We have 9 crystals that contain boron and want one with a minimum direct gap of 0.66 eV, give or take 0.05 eV. The minimum direct gap is calculated with PBE, using GPAW, for one crystal at a time. The structures used here had already been relaxed with another method, LDA. We do know one thing in advance: the mean atomic mass of each candidate, listed below.

```
candidate  structure  mean atomic mass (u)
ScAl2BN4        P3m1                 20.72
InBN2           P3m1                 38.41
GaBP2            R3m                 35.62
GaB2AsN2          Cm                 32.38
B3SbAsP         P3m1                 43.35
BN          wurtzite                 12.41
B6Sb5P          P3m1                 58.72
GaBSbAs          R3m                 69.30
B6Sb5As         P3m1                 62.38
```

Earlier results for crystals that contain boron show that those with a higher mean atomic mass mostly have a smaller minimum direct gap. We use this to guide the choice.

We begin with GaBP2, which gives 1.32 eV. Too high. We therefore choose InBN2, with a higher mean atomic mass of 38.41 u, and obtain 0.87 eV. That is too high, so we turn to a crystal with a higher mean atomic mass: B3SbAsP, with 43.35 u. It gives 1.53 eV. This is a reminder that mean atomic mass is only a guide. The result for B3SbAsP went the wrong way, and the search goes on. Since we are above the target, we move to a higher mean atomic mass. The candidate is B6Sb5P (58.72 u), and it gives 0.69 eV. So this crystal fits the target within the tolerance, and we stop here.